**Finding a wanted band gap among crystals of space group Pm that contain nitrogen**

Which of 12 crystals of space group Pm that contain nitrogen has a band gap of 2.6 eV, within 0.1 eV? Each candidate is calculated in turn. The calculations use r2SCAN in VASP. Before these calculations, the structures had been relaxed with PBEsol. The mean atomic mass needs no calculation here. The known values are listed below.

```
candidate,mean atomic mass (u)
Y6ZnSiN8,46
Mg2ZnAl2Si3N8,23
Hf3Ti2MoN6,68
Hf3Ti2CrN6,64
HfSi3Ge2N8,37
AlIn3N4,53
Zr2N2O,45
SiGe4SnN8,39
Y3Sc2B3N8,31
ZrHf2CN2,81
Ti3Si3N8,24
Hf3Ti2WN6,75
```

Earlier results for crystals of space group Pm that contain nitrogen show a trend. Those with a higher mean atomic mass mostly have a smaller band gap. This guides the choice. The rule applies only to crystals of space group Pm that contain nitrogen.

The opening candidate is AlIn3N4, with a result of 0.8 eV. The result is below the target. So a crystal with a lower mean atomic mass comes next: Ti3Si3N8, at 24 u. It yields 1.9 eV. The value falls short. A lower mean atomic mass should help. Mg2ZnAl2Si3N8 has 23 u and gives 2.6 eV. That is the crystal looked for. No further candidates are needed.